## Which of the crystals that contain manganese has the wanted formation energy

Which of 15 crystals that contain manganese has a formation energy of -1.3229 eV/atom, within 0.1000 eV/atom? The formation energy is calculated for one candidate at a time with PBEsol in Quantum ESPRESSO 7.5.

Earlier calculations provide these values of the mean nearest-neighbour distance:

```
candidate                  mean nearest-neighbour distance (Å)
MnFe2Co (Immm)                                           2.417
LiMnF3 (cubic perovskite)                                2.214
LiMnF3 (P2_13)                                           1.961
MnAs2O6 (P-31m)                                          1.899
MnFe3Co2 (P4/mmm)                                        2.414
Mn2P (P-62m)                                             2.293
MnNi3Pt4 (P4mm)                                          2.572
LaMnO3 (cubic perovskite)                                2.082
MnFeNi5Pt (Pmm2)                                         2.481
CsRbMnHgF6 (P4/nmm)                                      2.197
Li2MnF6 (P-31c)                                          1.865
MgMnTe2 (P-3m1)                                          2.890
MnFeNi3Pd3 (P4mm)                                        2.513
MnPd (CsCl type)                                         2.660
MnCoCu3Pd3 (P-4m2)                                       2.602
```

Earlier data on crystals that contain manganese link the mean nearest-neighbour distance to the formation energy. A larger mean nearest-neighbour distance there mostly means a higher formation energy. This directs the search. First candidate: MnCoCu3Pd3, with a formation energy of 0.0021 eV/atom. This is too high. A crystal with a smaller mean nearest-neighbour distance is next: Mn2P, with 2.293 Å. It gives -0.5908 eV/atom. A linear estimate from the last two results gives a mean nearest-neighbour distance of about 1.911 Å. The closest remaining candidate is MnAs2O6, at 1.899 Å. The result is -1.3024 eV/atom. That is close enough to -1.3229 eV/atom. This crystal is the one looked for.